For HfO2 (P4_2/nmc), the thickness of a film with (101) faces is varied until the mean nearest-neighbour distance is within 0.001 Å of 2.065 Å. The runs use HSE06 in the unnamed code. Only the following settings can be computed: 5.8, 8.8, 11.7 and 14.6 Å.

Starting at 11.7 Å, the result is 2.067 Å. Too high so far. To find out which way to go, a second run is made at 5.8 Å, with the result 2.088 Å. The previous step went in the wrong direction, so 14.6 Å is tried instead, with the result 2.065 Å. This is within the tolerance, and the search ends here.